To find the biaxial strain in the (10-10) plane at which the volume per atom of NbSi2 (P6_222) comes to 14.96 Å³ (within 0.05 Å³), I did a series of r2SCAN calculations with GPAW 26.7.0. Runs are possible at -1.5, 0, +1.5 and +3 % and at no setting in between.

Starting at +3 %, the calculation gave 15.31 Å³.
With the current value too high, and given that stretching a crystal usually gives it more volume, the sensible next step was 0 %. It produced 14.59 Å³.
Drawing a straight line through the last two results puts the target near +1.5 %, so I went to the closest setting, +1.5 %, and got 14.94 Å³.
That was close enough, so the search ended after three runs.